# Finding a crystal with a given minimum optical phonon frequency among crystals with the Heusler structure

Which of 9 crystals with the Heusler structure has a minimum optical phonon frequency of 210.17 cm⁻¹, within 4.00 cm⁻¹? We calculated the minimum optical phonon frequency one candidate at a time with PET-OMat-S in UPET 0.3.1. Earlier calculations give the bulk modulus of each candidate, listed below.

```
candidate  bulk modulus (GPa)
MgAlAg2                  77.9
Ti2CuMo                 144.4
Al2CuRh                 151.6
TiAl2Ag                  98.0
Al2NiRh                 170.6
CrAlFe2                 193.2
MnRh2Sn                 166.9
Al2NiPt                 171.0
TaAlFe2                 220.7
```

Earlier results for crystals with the Heusler structure show that those with a higher bulk modulus mostly have a higher minimum optical phonon frequency, which guides the choice among these candidates.

For MnRh2Sn, the first candidate, the minimum optical phonon frequency is 143.32 cm⁻¹. This is too low, so we turned to a crystal with a higher bulk modulus: CrAlFe2, whose bulk modulus is 193.2 GPa, gives 211.70 cm⁻¹. That is close enough to the target, 210.17 cm⁻¹, and the search ends with this crystal after two runs.